Screening of crystals that contain zinc for a set longitudinal speed of sound

Which of 8 crystals that contain zinc has a longitudinal speed of sound of 4.30 km/s, within 0.20 km/s? The longitudinal speed of sound is calculated with MACE-MPA-0 in MACE, one candidate at a time. Below, the known mean atomic mass is given for each candidate.

| candidate | mean atomic mass (u) |
|---|---|
| LaCeZn17 (R3m) | 73.18 |
| Mg3ZnO4 (P3m1) | 25.29 |
| ZnCu2GeTe4 (Aem2) | 96.94 |
| ZnFe2Co4Si (P4/mmm) | 55.11 |
| ZnAlNO (Pca2_1) | 30.59 |
| Mg2Zn3CdO6 (P31m) | 37.76 |
| CaZn3Cu2 (Cmmm) | 60.55 |
| Mg2ZnCdTe4 (Cm) | 92.10 |

The choice is guided by earlier results for crystals that contain zinc: those with a higher mean atomic mass mostly have a lower longitudinal speed of sound. Starting with ZnAlNO, the longitudinal speed of sound comes out as 7.54 km/s. Since the result is too high, Mg2ZnCdTe4 is chosen for its higher mean atomic mass (92.10 u). It gives 3.49 km/s. From a linear estimate through the last two results, the target lies near a mean atomic mass of 79.80 u. The closest remaining candidate is LaCeZn17, at 73.18 u, giving 4.42 km/s. This matches the target of 4.30 km/s within the tolerance, and after three runs the crystal sought has been found.